Among 8 crystals of space group Cm, we want the one whose minimum direct gap lies within 0.10 eV of 2.27 eV. We calculate the minimum direct gap for one candidate at a time with r2SCAN+rVV10, using VASP 6.6.1. Structural relaxation was done separately, with PBEsol, ahead of the calculations reported here. The candidates and their known mean atomic mass are listed below.

```
candidate      mean atomic mass (u)
Sc2Al3GaN6                    27.05
Ga2SiGeO7                     32.01
Si3Ge4Sn3                     73.09
Al2SiGeO7                     24.24
CsAuBr2Cl                    105.03
In2SiGeO7                     40.21
Al4SbAs3                      56.81
Al2GaIn3As3P3                 65.49
```

For crystals of space group Cm, previous results indicate that the minimum direct gap mostly falls as the mean atomic mass rises: a higher mean atomic mass tends to mean a smaller minimum direct gap. The choice of candidate follows this trend.

Starting with CsAuBr2Cl, we obtain 0.38 eV. Since the value is too low, the next choice is Si3Ge4Sn3, whose mean atomic mass of 73.09 u is lower. It yields 0.47 eV. Too low. We move to a crystal with a lower mean atomic mass, namely In2SiGeO7 (40.21 u), which gives 3.14 eV. The last two results, joined by a straight line, indicate a mean atomic mass of about 50.92 u. The next candidate is therefore Al4SbAs3, whose mean atomic mass of 56.81 u is closest, and the calculation gives 1.42 eV. The search ends without a result. Its guiding rule points to a mean atomic mass in the range 40.21 u to 56.81 u, but the list of untried candidates contains nothing in that range. For reference, the closest value obtained was 1.42 eV, for Al4SbAs3.